B2SbAs (P-4m2): the share of As replaced by P needed for a target mean nearest-neighbour distance

For B2SbAs (P-4m2), the share of As replaced by P is sought that brings the mean nearest-neighbour distance to 2.087 Å, within 0.003 Å, using MACE-MPA-0 calculations in MACE 0.3.16. The accessible settings are limited to 0, 25, 50, 75 and 100 %.

Run one, at 75 %: 2.079 Å. This is too low, and a single run does not show which way to go. A second run at 50 % gives 2.087 Å. That result meets the target of 2.087 Å within the tolerance. The search stops after two runs.